**Target surface energy within films with (11-20) faces**

This entry searches 13 films with (11-20) faces for a surface energy of 0.32 J/m². A deviation of 0.04 J/m² is accepted. Each candidate is calculated in turn with MACE-MPA-0+D3(BJ) in MACE 0.3.16. Each candidate has a mean nearest-neighbour distance from earlier calculations. These values are collected in the table.

```
candidate        crystal structure    film  mean nearest-neighbour distance (Å)
HfSiC2(11-20)                  R3m   9.9 Å                               1.9335
GaAlSb2(11-20)                 R3m   4.4 Å                               2.6360
LiNbO2(11-20)             P6_3/mmc   5.7 Å                               2.0069
AlP(11-20)                wurtzite   9.6 Å                               2.3223
ScInO3(11-20)                 P3m1   8.4 Å                               2.0557
CaCdGeP2(11-20)             P6_3mc   5.9 Å                               2.5224
InN(11-20)                wurtzite   3.5 Å                               2.0824
MgHgTeSe(11-20)                R3m  11.2 Å                               2.6533
Al2InP2N(11-20)               P3m1   3.7 Å                               2.1160
LiNbO3(11-20)                  R3c   7.7 Å                               1.9005
Al2SbP(11-20)                 P3m1   6.1 Å                               2.4078
MgZnO2(11-20)                 P3m1   4.9 Å                               1.9261
Al2GaSb3(11-20)               P3m1   8.8 Å                               2.6446
```

The choice of candidate follows a rule for films with (11-20) faces. In earlier results, a larger mean nearest-neighbour distance mostly came with a lower surface energy.

1. The first candidate is ScInO3(11-20). Its surface energy comes out as 1.54 J/m².
2. This is above the target. The next candidate should have a larger mean nearest-neighbour distance. The choice is MgHgTeSe(11-20) (2.6533 Å), which gives 0.34 J/m².

This is the crystal sought. The search stops after two runs.